To locate the pressure giving a volume per atom of 13.12 Å³ (within 0.09 Å³) for TiCu (P4/nmm), a series of PBEsol calculations was run in Quantum ESPRESSO. The grid of settings comprised 0, 3, 6 and 12 GPa only.

A first calculation was made at 3 GPa and gave 13.51 Å³.

The value obtained so far was too high. Since pressure lowers the volume per atom, the next run used 6 GPa, which gave 13.30 Å³.

The target had not yet been reached, although the last step went the right way, so the next run was made at 12 GPa, with the result 12.86 Å³.

The settings 6 GPa and 12 GPa are neighbours, and the target of 13.12 Å³ lay between their results. Neither result fell within the tolerance, so the search ended without a match. The closest was 6 GPa at 13.30 Å³. A linear estimate between the two put the target near 8.5 GPa.